Among 14 crystals of space group P4/mmm, one with an elastic constant C44 of 80.31 GPa is sought. The tolerance is 3.00 GPa. Candidates are calculated one after the other with EAM in LAMMPS. Earlier calculations give the mean nearest-neighbour distance of each candidate. The table lists them.

\begin{tabular}{lr}
\hline
candidate & mean nearest-neighbour distance (Å) \\
\hline
Co2NiCu & 2.51 \\
Fe3Co2Ni & 2.46 \\
Ti2AlCu & 2.77 \\
Fe2Co2NiPd & 2.47 \\
TiTaCo6 & 2.59 \\
AlFe2Co3 & 2.46 \\
Fe3Ni4Pt & 2.48 \\
CoPt & 2.62 \\
ZrCu2Pd & 2.69 \\
Co6PdPt & 2.56 \\
Al5Ni & 2.76 \\
TiFe2Mo & 2.60 \\
Co6NiPt & 2.51 \\
AlAuPd6 & 2.78 \\
\hline
\end{tabular}

Among crystals of space group P4/mmm, a larger mean nearest-neighbour distance mostly goes with a lower elastic constant C44. Earlier results show this. The choice of candidate follows from it. The opening candidate is Co6NiPt, with a result of 96.02 GPa. The result is above the target. So a crystal with a larger mean nearest-neighbour distance comes next: TiFe2Mo, at 2.60 Å. It yields 96.76 GPa. Against the rule of thumb, TiFe2Mo moved the value away from the target. The mean nearest-neighbour distance does not settle everything. The search carries on. Being above the target, this result points to a crystal with a larger mean nearest-neighbour distance. ZrCu2Pd, whose mean nearest-neighbour distance is 2.69 Å, gives 80.88 GPa. That is the crystal looked for. No further candidates are needed.